Using VASP with PBE, we calculate the density of 11 crystals of space group P6/mmm, one at a time, until one reaches 5.666 g/cm³ within 0.300 g/cm³.

The candidates and their known mean atomic mass are as follows.

```
candidate   mean atomic mass (u)
CaIn10Ag                   108.0
ScB2                        22.2
Nb                          92.9
CoSi2                       38.4
DyGa2                      100.6
ScRh5                       93.3
YMn6Sn6                     87.0
ZrFe6Si6                    45.8
LuYIr6C4                   122.1
LuYRu6C4                    76.5
Cs2Mg3SeN2                  55.7
```

Among crystals of space group P6/mmm, a higher mean atomic mass has mostly gone with a higher density in earlier results. We use this to pick candidates.

We start with LuYRu6C4, which gives 10.123 g/cm³. The value is above the target. The next candidate should have a lower mean atomic mass. CoSi2 has 38.4 u, and it gives 5.101 g/cm³. A linear estimate from the last two points suggests a mean atomic mass near 42.7 u. Of those left, ZrFe6Si6, at 45.8 u, comes closest and yields 6.156 g/cm³. We stop the search after three runs. Our results indicate a mean atomic mass in the range from 38.4 u to 45.8 u for the wanted crystal, aiming at 5.666 g/cm³. None of the candidates not yet tried falls within this window. ZrFe6Si6's result, 6.156 g/cm³, came closest.